**Dependence of the lattice parameter b of SiSn3O8 (P2/m) on pressure**

We sought the pressure at which the lattice parameter b of SiSn3O8 (P2/m) reaches 3.11 Å, within 0.01 Å, using rigid-ion Morse calculations in LAMMPS. No setting other than 0, 5, 10 and 20 GPa is accessible to the calculations.

The starting point was 10 GPa, which gave 3.07 Å.

So far the result is too low. It is known that pressure usually shortens the lattice parameters. The search therefore moves to 5 GPa. There the value is 3.09 Å.

A linear estimate from the last two runs places the target near 0.0 GPa. We used the nearest available setting, 0 GPa, and obtained 3.11 Å.

This lies within the tolerance of the target value. No further runs are needed.